Electron affinity among films that contain oxygen

This section looks for an electron affinity of 3.1 eV, to within 0.1 eV, among 9 films that contain oxygen. The electron affinity of each candidate is computed separately with r2SCAN+D3(BJ) in the unnamed code.

The band gap of each candidate, known from earlier calculations, is listed below.

```
candidate        crystal structure                     film  band gap (eV)
ZrTiO4(100)                   Pmma                    7.8 Å          2.831
Nb2O5(010)                    Pmmn                   12.9 Å          1.737
BaBiClO2(100)                 Cmcm                   11.6 Å          2.294
Zr5Se2O8(101)                    –  15 Å, Se at the surface          1.641
InGaZnO4(11-20)                R3m                    6.6 Å          2.128
Rh2O3(0001)                   R-3c                   14.0 Å          0.726
Sr2SnO4(110)                  Cmce                   13.0 Å          2.934
Ag2CO3(001)                 P2_1/m                   14.8 Å          1.099
MgZnO2(010)                   C2/m                    6.0 Å          1.539
```

Since earlier results for films that contain oxygen mostly pair a larger band gap with a smaller electron affinity, the candidates are chosen accordingly. We start with InGaZnO4(11-20), which gives 4.4 eV. The value is too high, so we turn to Sr2SnO4(110), whose band gap is larger at 2.934 eV. Its result is 2.5 eV. From a straight line through the two latest results, the target corresponds to a band gap of roughly 2.679 eV. Among the remaining crystals, ZrTiO4(100) (2.831 eV) is closest. Its result is 4.1 eV. For the target of 3.1 eV, the computed values and the search rule place the required band gap between 2.831 eV and 2.934 eV. No remaining candidate has band gap in this range, so the search was stopped after three runs. The nearest value obtained was 2.5 eV, for Sr2SnO4(110).